### Tuning the mean nearest-neighbour distance of Ba2TiTaO6 (P4/mmm) through the biaxial strain in the (110) plane

The question is at what biaxial strain in the (110) plane the mean nearest-neighbour distance of Ba2TiTaO6 (P4/mmm) equals 2.1808 Å, give or take 0.0020 Å. Each run is a PBE calculation in CP2K. The choice is limited to -3, -2, -1 and 0 %. Settings in between can't be run.

At 0 %, the result is 2.1946 Å. We are too high at the moment. Since stretching a crystal usually moves its atoms apart, -1 % is the sensible next step. It comes out at 2.1808 Å. That matches 2.1808 Å within the tolerance, so no more runs are needed.